Using r2SCAN in GPAW 26.7.0, I looked for the thickness of a film with (001) faces at which the surface energy of Cd2P3I (C2/c) equals 0.748 J/m² to within 0.007 J/m². I could only run the calculations at 3.7, 7.4, 11.1 and 14.7 Å, so the answer has to come from those settings.

My first run, at 7.4 Å, gives 0.712 J/m².

The result is too low, and I do not yet know which way to turn. At 3.7 Å, I get 0.416 J/m².

That made things worse, so the next run is at 11.1 Å, on the opposite side. It gives 0.751 J/m².

This falls within the tolerance, and I stopped there.

The table below lists every run I have just described, in the order in which I carried them out.

```
thickness (Å)  surface energy (J/m²)
7.4                            0.712
3.7                            0.416
11.1                           0.751
```